Screening sheets that contain tungsten for a chosen effective hole mass

Runs with PBE+D3(BJ) in GPAW are used to find a crystal with an effective hole mass of 0.860 mₑ, within 0.005 mₑ. There are 9 sheets that contain tungsten to choose from, and they are calculated one at a time. Previous calculations provide the minimum direct gap of all candidates. The table below lists them.

| candidate | form | minimum direct gap (eV) |
|---|---|---|
| WMoSe4 | 4 layers | 1.17 |
| WS2 | single layer | 1.93 |
| Cu2WS4 | single layer | 1.93 |
| WMoSe3S | single layer | 1.52 |
| WTeS | 3 layers | 1.53 |
| W3Se2S4 | single layer | 1.85 |
| W2SeS3 | single layer | 1.82 |
| W2MoSe2S4 | single layer | 1.73 |
| W2Se3S | single layer | 1.66 |

Within sheets that contain tungsten, the effective hole mass is mostly smaller where the minimum direct gap is larger. This rule from earlier results directs the search.

1. Candidate 1 is WMoSe3S, with an effective hole mass of 0.551 mₑ.
2. This is below the target. The next crystal is WMoSe4, whose minimum direct gap of 1.17 eV is smaller. It gives 0.860 mₑ.

The tolerance is met. The search ends after two runs.